Target: a density of 15.4 g/cm³ ± 0.4 g/cm³. Candidates: 9 crystals of space group Cmmm that contain tungsten. Method: PET-MAD-S 1.6, UPET 0.3.1, one candidate per run.

For each candidate the mean atomic mass is known in advance. The table gives these values.

| candidate | mean atomic mass (u) |
|---|---|
| TaWSi4 | 79.5 |
| W2MoS9 | 62.7 |
| W3MoSi8 | 72.7 |
| WMo2O9 | 43.3 |
| TaWMo | 153.6 |
| Hf2W | 180.3 |
| W2MoSe9 | 97.9 |
| WMoSi4 | 65.4 |
| W2MoO9 | 50.6 |

The choice is guided by earlier results for crystals of space group Cmmm that contain tungsten: in most of them, a higher mean atomic mass is accompanied by a higher density.

The calculation of WMo2O9, as first candidate, yields 4.8 g/cm³. Too low. Moving to a higher mean atomic mass, the search takes TaWMo, whose mean atomic mass is 153.6 u, and obtains 15.5 g/cm³. This crystal meets the target of 15.4 g/cm³, which concludes the search after two runs.